This study addressed the share of Sn replaced by Si required for a mean nearest-neighbour distance of 2.472 Å in Sn4Se7S (C2), within 0.020 Å. The mean nearest-neighbour distance was calculated with r2SCAN using VASP 6.6.1. Only the settings 0, 25, 50, 75 and 100 % were available for the calculations.

We started at 0 % and obtained 2.515 Å. With the first result too high at an end of the available range, all remaining candidates lay on a single side. 50 % was tried next and gave 2.290 Å. Since the target fell between the values obtained at 0 % and 50 %, an intermediate run at 25 % followed and yielded 2.401 Å. Between 0 % and 25 %, two adjacent settings, the result crossed the target of 2.472 Å without either value falling within the tolerance. The nearest result, 2.515 Å, was obtained with 0 %. By linear interpolation, the target corresponded to about 9 %.